This part looks for a crystal among 11 films with (11-20) faces that contain ruthenium whose surface energy is 3.2 J/m², with a tolerance of 0.1 J/m². Candidates are calculated one after the other with SevenNet-l3i5, using SevenNet.

The table below lists the mean nearest-neighbour distance of each candidate, taken from earlier calculations.

```
candidate	crystal structure	film	mean nearest-neighbour distance (Å)
PtRu(11-20)	WC type	5.5 Å	2.613
MgRuN2(11-20)	R3m	4.9 Å	1.878
RuMo(11-20)	WC type	5.5 Å	2.581
Ru(11-20)	hcp	9.5 Å	2.639
Co3Ru4(11-20)	R-3m	3.9 Å	2.329
CoRu(11-20)	R-3m	7.7 Å	2.470
CoRuSi2Sb2(11-20)	R3m	6.2 Å	2.414
Al4CuRu(11-20)	R-3m	6.1 Å	2.473
IrRu(11-20)	R-3m	6.7 Å	2.617
Al4CoRu(11-20)	R-3m	4.0 Å	2.345
TiNbAl2Ru4(11-20)	R-3m	8.6 Å	2.569
```

Previous results for films with (11-20) faces that contain ruthenium indicate that the surface energy is mostly higher where the mean nearest-neighbour distance is larger. This relation guided the search.

The first calculation is for IrRu(11-20) and gives 2.9 J/m². The value is too low. The next choice is therefore Ru(11-20), which has a larger mean nearest-neighbour distance of 2.639 Å, and its result is 3.2 J/m². This is within the tolerance of the target, so this crystal is the one that was looked for.